# The band gap of sheets that contain indium and the choice of a crystal

Among 10 sheets that contain indium, one with a band gap of 4.0 eV, within 0.1 eV, is sought. Candidates are calculated one at a time with PBEsol in GPAW. The mean nearest-neighbour distance of each candidate, known from earlier calculations, is listed below.

```
candidate    mean nearest-neighbour distance (Å)
GaInCl6                                     2.40
In2SbBr                                     2.91
Ga2In2Te5Se                                 2.65
InSb3Se6                                    2.76
Sc2In2Te5Se                                 2.81
Al4GaInSe6                                  2.45
In4Se3S                                     2.59
InBiPBr                                     2.81
In12TeSe10S                                 2.63
Ga2InTe3                                    2.60
```

For sheets that contain indium, earlier results show that a larger mean nearest-neighbour distance mostly goes with a smaller band gap, and this guides the choice.

The calculation for In4Se3S, taken first, yields 1.7 eV.

This result is too low, so a crystal with a smaller mean nearest-neighbour distance is taken next: GaInCl6, with a mean nearest-neighbour distance of 2.40 Å. It gives 4.0 eV.

This crystal matches the target, and the search ends here.